Using PBEsol in VASP, I looked for the share of As replaced by P that brings the formation energy of GaAlAs2 (Pmc2_1) to −0.4166 eV/atom, to within 0.0060 eV/atom. I should say that runs are possible at 0, 25, 50, 75 and 100 % and at nothing in between.

I started at 75 %, which gave −0.4460 eV/atom. That is too low, and from one run alone it isn't clear which way to go, so the second run was at 100 %. It gave −0.4796 eV/atom. Drawing a straight line through the last two results puts the target at roughly 53 %. The closest setting I could use was 50 %, and it gave −0.4179 eV/atom. That meets the target within the tolerance, so there was no need to go further. In all, the search used three runs.